Goal for Pt (fcc): find the pressure that gives a density of states near the Fermi level of 1.59 states/eV per atom, to within 0.01 states/eV per atom. Runs are done in Elk 10.4.9 at the LDA+SOC level. All calculations start from structures relaxed with r2SCAN. The available settings are 0, 5, 10 and 15 GPa, and no others can be run.

First run at 0 GPa: 1.63 states/eV per atom. Too high on the first run, which already used an extreme setting. The remaining choices all lie on one side. Trying 5 GPa: 1.59 states/eV per atom. This meets the target of 1.59 states/eV per atom. Search ends.